Out of 10 crystals of space group Fm-3m that contain oxygen we seek one whose density is 7.54 g/cm³ to within 0.08 g/cm³, computing the density for one candidate at a time with HSE06 in VASP 6.6.1. The mean atomic mass of each candidate is already known and is listed below.

```
candidate,mean atomic mass (u)
Ba2TaAsO6,62.7
Sr2TiSnO6,43.8
Ba2TaAlO6,57.9
Sr2RuBiO6,58.1
Ba2RuBiO6,68.1
Ca2ScTaO6,40.2
Sr2NbAlO6,39.1
Ca2RuBiO6,48.6
Ba2LuRuO6,64.7
Sr2TaAlO6,47.9
```

A guide for the search comes from earlier results for crystals of space group Fm-3m that contain oxygen. Within this group, a higher mean atomic mass mostly goes with a higher density.

1. We start with Ca2ScTaO6. Its density comes out as 5.19 g/cm³.
2. Because the last result falls short of the target, Ba2RuBiO6 is taken next for its higher mean atomic mass of 68.1 u. Its result is 7.46 g/cm³.

The deviation is within the tolerance. The crystal sought has therefore been found after two runs.